# Required biaxial strain in the (010) plane for a given mean nearest-neighbour distance of Mg2Zn3O5 (Imm2)

The question is at which biaxial strain in the (010) plane the mean nearest-neighbour distance of Mg2Zn3O5 (Imm2) reaches 1.9821 Å, within 0.0010 Å. I answer it with PBEsol calculations in GPAW. For this check, calculations are possible at 0, +1.2, +2.4 and +3.6 % only, and I cannot add intermediate settings.

At +1.2 % the result is 1.9778 Å. It is known that stretching a crystal usually moves its atoms apart. The value I have is too low, so I stepped to +3.6 % on the appropriate side and obtained 1.9907 Å.

A straight line through the last two runs reaches the target at about +2.0 %. The nearest available setting is +2.4 %, which gives 1.9848 Å. I found no setting that works. +1.2 % and +2.4 % are adjacent settings whose results bracket 1.9821 Å, yet both miss it by more than the tolerance. The nearer one is +2.4 %, at 1.9848 Å. Linear interpolation puts the target at roughly +1.9 %.

All runs from the steps above appear below in chronological order.

| strain (%) | mean nearest-neighbour distance (Å) |
|---|---|
| 1.2 | 1.9778 |
| 3.6 | 1.9907 |
| 2.4 | 1.9848 |